For CdAs2 (I4_122), we searched for the share of Cd replaced by Hg at which the lattice parameter c equals 4.7441 Å to within 0.0050 Å, using PBEsol as implemented in Quantum ESPRESSO 7.5. The setting can take only the values 0, 25, 50, 75 and 100 %, and no other values were available for the calculations.

The first run, at 0 %, gives 4.6763 Å. Because the first run was made at an extreme setting and its value came out too low, the search can move in one direction only. With 50 %, the result is 4.7072 Å. This moved toward the target but fell short of it. Going further, to 75 %, gives 4.7440 Å. This value is close enough to the target of 4.7441 Å, and no further runs are needed.